**Tuning the uniaxial stress of WP (WC type) by strain along [11-20] under uniaxial stress**

This entry seeks the strain along [11-20] under uniaxial stress at which WP (WC type) has a uniaxial stress of -4.28 GPa. A deviation of 0.60 GPa is accepted. The runs use PBE in SIESTA. Runs are available only at the following settings: -2, -1, +1 and +2 %.

A first calculation at -1 % yields -2.81 GPa.
The value so far is too high. It is known that more stretching needs more tensile stress. The next setting is chosen on the side this points to. That setting is -2 %. It gives -5.83 GPa.
Between -2 % and -1 % there is no further setting. Their results enclose the target of -4.28 GPa. Each misses the tolerance. The best available result is -2.81 GPa, from -1 %. Interpolating linearly gives about -1.5 % for the target.